The task: find one of 9 crystals of space group R3m whose band gap is 2.237 eV, within 0.090 eV. We calculate candidates one by one with PBEsol in PySCF. Before these calculations we relax all structures with r2SCAN.

We already know the mean atomic mass for each candidate:

```
candidate,mean atomic mass (u)
Ge2Sn3C3,67.2
SiGeSn2,84.5
AlInAsP,61.9
GaHgSbTe,129.9
KNbS3,45.6
ZnPbS2,84.2
KNbO3,36.0
AlSbO3,39.3
SiSn2Pb,118.2
```

Earlier data on crystals of space group R3m show a trend. Those with a higher mean atomic mass mostly have a smaller band gap. We let this trend guide the search.

Candidate one is SiGeSn2. The calculation gives 0.000 eV. Below the target. Next comes KNbO3, with a lower mean atomic mass of 36.0 u. It gives 2.222 eV. This is within the tolerance of the target, and the search stops after two runs.